The question is which of 12 crystals that contain yttrium has a band gap of 3.5 eV, within 0.2 eV. I calculated the band gap for one candidate at a time, with PBEsol in VASP 6.6.1.

From earlier calculations we have the formation energy for each candidate:

| candidate | formation energy (eV/atom) |
|---|---|
| Rb2NaYCl6 (Fm-3m) | -2.142 |
| YCoO3 (R-3c) | -2.383 |
| YZnAu (I4mm) | -0.547 |
| YScO3 (P3m1) | -3.582 |
| Y3Al3Ga2N8 (Cm) | -1.071 |
| Lu3Y3Ta2O14 (C2) | -3.489 |
| Ca2Y2Bi2C (P-6m2) | -0.355 |
| KYF4 (R-3m) | -3.733 |
| YCuS2 (R-3m) | -1.300 |
| YPt2Mo (Amm2) | -0.464 |
| YCrGe3 (P6_3/mmc) | -0.412 |
| Y2Pd2SiTe (R3m) | -1.008 |

The choice was guided by earlier results for crystals that contain yttrium. In those, a higher formation energy mostly came with a smaller band gap. I started with Y3Al3Ga2N8, which gives 0.9 eV. Too low, so I picked YCoO3, whose formation energy is lower at -2.383 eV/atom. Its result is 0.2 eV. The rule of thumb doesn't hold for YCoO3. Its result moved away from the target, so formation energy is not the whole story. Since the target is undershot, the next candidate is KYF4, whose formation energy is lower at -3.733 eV/atom, and it returns 7.2 eV. That is too high. So the next candidate has a higher formation energy: Lu3Y3Ta2O14, at -3.489 eV/atom. It gives 3.4 eV. That matches the target of 3.5 eV. The search ends with this crystal, after four runs.